AlInP2 (R3m): vary pressure until the minimum direct gap is 1.515 eV (tolerance 0.007 eV). Calculated with WC using PySCF. Relaxation was done separately, with PBEsol. Runs are available only at 0, 0.5, 1 and 2 GPa.

Initial setting 2 GPa, result 1.662 eV. Result of the first run is above the target. That run already sat at the limit of the range, so the search can only move one way. 1 GPa gives 1.590 eV. From a linear fit to the last two runs, target near −0.04 GPa. Closest setting 0 GPa gives 1.515 eV. This is within the tolerance around the target of 1.515 eV, so the search ends here after three runs.